# Exercise: finding a target effective hole mass among sheets that contain selenium

Which of 10 sheets that contain selenium has an effective hole mass of 0.77 mₑ, to within 0.05 mₑ? The effective hole mass is calculated for one candidate at a time, with LDA in GPAW 26.7.0. The geometries come from an earlier relaxation with rev-vdW-DF2.

The following table gives the minimum direct gap for each candidate, as found in earlier calculations.

```
candidate           form  minimum direct gap (eV)
GeSnSeS         3 layers                    1.023
WTeSe       single layer                    1.371
Sn4Te2SeS   single layer                    0.725
ZnSnSeS         2 layers                    1.365
MoTeSe          3 layers                    1.219
Sn2TeSe     single layer                    0.474
Ge4TeSeS2       2 layers                    0.879
Ge2TeSe         3 layers                    0.442
Mo2SeS3         2 layers                    1.460
ScGe2SbSe5  single layer                    0.737
```

Earlier results for sheets that contain selenium show that those with a larger minimum direct gap mostly have a larger effective hole mass, and we use this to guide the choice. The first candidate is Sn4Te2SeS, whose effective hole mass comes out at 0.34 mₑ. To bring the value up, we pick a crystal with a larger minimum direct gap: GeSnSeS, at 1.023 eV. This gives 0.55 mₑ. A straight line through the last two results puts the target at a minimum direct gap of about 1.335 eV. Of the remaining candidates, ZnSnSeS comes nearest (1.365 eV), and it gives 1.75 mₑ. The value lies above the target, and the next choice is therefore MoTeSe, with a smaller minimum direct gap of 1.219 eV. Its result is 0.80 mₑ. That is within the tolerance, so the search ends here after four runs.